The share of N replaced by P is to be found at which YSc3In2N6 (C2/m) has a density of 4.72 g/cm³, within 0.06 g/cm³. Calculations are done with LDA in SIESTA. No settings other than 0, 33.3, 50, 83.3 and 100 % are available for runs.

The search begins at 100 %, which gives 4.56 g/cm³. An extreme setting was used first and produced a result below the target. Only one side of the range is left to search. 83.3 % gave 4.71 g/cm³. This result lies within the tolerance, so no further runs are needed. Total: two runs.